**The biaxial strain in the (001) plane at which LiInTe2 (I-42d) reaches the volume per atom I was after**

My question here is simple: what biaxial strain in the (001) plane brings the volume per atom of LiInTe2 (I-42d) to 34.33 Å³, give or take 0.06 Å³? To find out, I ran PBE calculations in GPAW. I could only run the calculations at 0, +1.5, +3 and +4.5 %, so the answer has to come from those settings.

I started at +3 % and got 34.74 Å³.

So far the value was too high. It is well established that stretching a crystal usually gives it more volume, so the next setting to try was 0 %, and it gave 33.94 Å³.

The linear estimate from the last two runs is about +1.5 %. The nearest setting I can use is +1.5 %, which gives 34.35 Å³.

That result lies within the tolerance, so three runs were all it took.

Here is the full record of those runs, in the order they were made.

```
strain (%)  volume per atom (Å³)
3                          34.74
0                          33.94
1.5                        34.35
```